The aim of this search is an elastic constant C44 of 141.07 GPa within 2.00 GPa among 10 crystals of space group R-3m that contain oxygen. The elastic constant C44 of each candidate was calculated individually with SevenNet-l3i5 in SevenNet. Each candidate's formation energy was already available from earlier calculations. I list them here.

| candidate | formation energy (eV/atom) |
|---|---|
| Nb2CO | −1.03 |
| CuScO2 | −2.38 |
| KBiO2 | −1.31 |
| Zr4HfO10 | −3.32 |
| ScAuO2 | −2.22 |
| Sn2SeO3 | −1.13 |
| Mg4Cd3O7 | −1.93 |
| GaAgO2 | −1.24 |
| AlGa3Ag4O8 | −1.41 |
| InAgO2 | −1.06 |

I picked the next candidate using a trend seen in earlier results for crystals of space group R-3m that contain oxygen, where those with a higher formation energy mostly have a lower elastic constant C44.

For the first candidate, CuScO2, the calculation gives 17.36 GPa. Because this is too low, I picked Zr4HfO10 next, with a lower formation energy (−3.32 eV/atom). The calculation yields 140.68 GPa. The search therefore ends here, with this crystal as the one sought.